# Finding the biaxial strain in the (001) plane that gives TaNbAl2O8 (Cm) a chosen effective electron mass

The aim here is to find the biaxial strain in the (001) plane that gives TaNbAl2O8 (Cm) an effective electron mass of 1.46 mₑ, within 0.01 mₑ. All runs use PBE, in GPAW. Values can be obtained at -1.5, -0.75, 0, +0.75 and +1.5 %, but not in between.

Starting at 0 %, the value is 1.55 mₑ. This lies above the target. To find the direction, a second run is made at -0.75 %. The result is 1.51 mₑ. A linear estimate from the last two runs puts the target near -1.69 %. The closest available setting is -1.5 %, which gives 1.46 mₑ. With this, the target is reached. Three runs were needed in total.